Which of 11 crystals of space group Pm that contain phosphorus has a bulk modulus of 63 GPa, within 1 GPa? The bulk modulus is calculated with GFN1-xTB in tblite 0.8.0, one candidate at a time. The table lists the volume per atom of every candidate, taken from earlier calculations.

```json
[
  {"candidate": "Al4Ga4SbP7", "volume per atom (Å³)": 22.5},
  {"candidate": "ScAl4Ga2InP8", "volume per atom (Å³)": 22.0},
  {"candidate": "Ga3InAs2P2", "volume per atom (Å³)": 23.6},
  {"candidate": "Ga10SbAsP8", "volume per atom (Å³)": 23.2},
  {"candidate": "AlGa3In2P6", "volume per atom (Å³)": 23.2},
  {"candidate": "In4AsP3", "volume per atom (Å³)": 26.9},
  {"candidate": "Al5Ga2InAs6P2", "volume per atom (Å³)": 22.4},
  {"candidate": "AlGa7SbAs5P2", "volume per atom (Å³)": 23.9},
  {"candidate": "AlGa3SbAs2P", "volume per atom (Å³)": 24.1},
  {"candidate": "Al3BAs2P2", "volume per atom (Å³)": 19.0},
  {"candidate": "AlGa2BiP4", "volume per atom (Å³)": 22.9}
]
```

Earlier results for crystals of space group Pm that contain phosphorus show that those with a larger volume per atom mostly have a lower bulk modulus. This guides the choice here.

AlGa3In2P6 is run first and yields 72 GPa. Above the target. A larger volume per atom is tried with In4AsP3 (26.9 Å³), which gives 64 GPa. This is the crystal that was sought, and the search ends.